Among 11 crystals of space group R32, a crystal with a density of 6.63 g/cm³ is sought, with a tolerance of 0.20 g/cm³. Each candidate is calculated in turn, using PBE in Quantum ESPRESSO.

The candidates and their known mean atomic masses are listed below.

```
candidate,mean atomic mass (u)
SrHfAl2O6,42
AlGaSe3,67
KBe2BO3F2,17
LiTa2AgO6,57
Hf3W3Bi2,188
CaZrS3,45
RbBe2BO3F2,22
KNb2CuO6,38
RbLiTa2O6,55
CsBe2BO3F2,28
Cr3Mo3Si2,63
```

For crystals of space group R32, earlier results link mean atomic mass and density. Those with a higher mean atomic mass mostly have a higher density. This relation guides the choice. KBe2BO3F2 is calculated first. The result is 2.28 g/cm³. Since the result is too low, Cr3Mo3Si2 is chosen next for its higher mean atomic mass of 63 u. It yields 7.87 g/cm³. Line through the last two results: mean atomic mass ≈ 53 u. Nearest candidate left is RbLiTa2O6 at 55 u. It gives 7.18 g/cm³. The result is above the target. The next candidate, SrHfAl2O6, has a lower mean atomic mass of 42 u and gives 6.57 g/cm³. With this result, the target of 6.63 g/cm³ is met within the tolerance. The crystal sought has thus been found.